# Step by step: reaching a chosen density of states near the Fermi level in TaMo (CsCl type) by changing the thickness of a film with (110) faces

We want to find the thickness of a film with (110) faces at which TaMo (CsCl type) has a density of states near the Fermi level of 0.80 states/eV per atom, allowing 0.01 states/eV per atom either way. Each run is a calculation with PBE in CP2K 2026.2. Before these calculations, the crystal structures had been relaxed with a different method, PBEsol. Runs are available at 4.5, 9, 13.6 and 18.1 Å and at no other settings.

The first run, at 13.6 Å, gives 0.78 states/eV per atom. The value is below the target, but a single run does not show the direction. A second run at 18.1 Å gives 0.76 states/eV per atom. Since the value moved away from the target, we switch direction and run at 4.5 Å, which gives 1.30 states/eV per atom. With the target between the runs at 4.5 Å and 13.6 Å, the natural next step is 9 Å. There we obtain 0.80 states/eV per atom. This lies within the tolerance, so we are done.